### Crystals of four elements screened for a target effective electron mass

We look for a crystal with an effective electron mass of 0.395 mₑ, within 0.010 mₑ, among 9 crystals of four elements. Candidates are calculated one at a time with r2SCAN, using VASP.

Earlier calculations give the band gap of each candidate, as listed below.

```
candidate	structure	band gap (eV)
La2In2N3F3	Pm	1.76
ZrSi2GeO8	Cm	4.42
ZnAgAsO4	I-4	1.39
KTlAg6Se4	Cm	0.67
Ca3ZrHfO7	I4mm	3.77
Sr3HfTi2O9	P4/mmm	2.23
AlBSbP	P3m1	0.87
SiGeSn2O8	I-4	2.40
GaInAg2O4	P-3m1	0.82
```

Since earlier results for crystals of four elements mostly pair a larger band gap with a larger effective electron mass, the band gap of each candidate serves as a guide to its effective electron mass.

Starting with Sr3HfTi2O9, the calculated effective electron mass is 0.677 mₑ. That is too high. A candidate with a smaller band gap is needed, so KTlAg6Se4 (0.67 eV) comes next and gives 0.274 mₑ. From the last two results, a straight line reaches the target at a band gap of roughly 1.14 eV. The remaining candidate closest to this is ZnAgAsO4, at 1.39 eV, and it gives 0.348 mₑ. A linear estimate puts the target at a band gap of about 1.85 eV. Of the remaining crystals, La2In2N3F3 comes closest with 1.76 eV, and its calculation gives 0.391 mₑ. This is the crystal the search was looking for.